At which biaxial strain in the (010) plane does the density of NbW2MoSi8 (P2/m) reach 7.90 g/cm³, within 0.01 g/cm³? Calculations with PET-OMAD-S in UPET are used to answer this question. Within this study, a crystal can be computed at -0.5, 0, +0.5 and +1 % only.

An initial run is made at 0 %, and it gives 7.95 g/cm³.

It is well established that stretching a crystal usually lowers its density. As the current result was too high, the setting +1 % was the sensible next choice, and it returned 7.84 g/cm³.

The two latest results, joined by a straight line, suggest about +0.45 %. At +0.5 %, the closest available value, the calculation gives 7.90 g/cm³.

This meets the target within the tolerance, and three runs were needed in all.